### Volume per atom of TiNb2N3 (Immm) as a function of biaxial strain in the (100) plane

The aim of this series of runs is to find the biaxial strain in the (100) plane at which the volume per atom of TiNb2N3 (Immm) reaches 10.500 Å³, within 0.040 Å³. Each run is a PBEsol calculation in VASP. Runs can be carried out at -3, -1.5, 0, +1.5 and +3 % and at no other settings.

The search begins at 0 %, where the result is 10.107 Å³.
The value so far was too low, and since stretching a crystal usually gives it more volume, the search moved to +3 %, which gave 10.486 Å³.
This meets the target of 10.500 Å³ within the tolerance, and the search stopped after two runs in total.